The search varies the strain along [1-100] under uniaxial stress until the volume per atom of Ga5AsP4 (R3m) matches 20.42 Å³ within 0.02 Å³, using PBEsol in the unnamed code. Runs are possible at -1.6, -0.8, 0, +0.8 and +1.6 % only.

At 0 %, the first calculation gives 20.59 Å³. The current value is too high. It is known that stretching a crystal usually gives it more volume. This points the search to −0.8 %, and the run there gives 20.51 Å³. A linear estimate from the last two runs puts the target near −1.70 %. The run at −1.6 %, the closest setting available, gives 20.42 Å³. With this result inside the tolerance, the search concludes after three runs.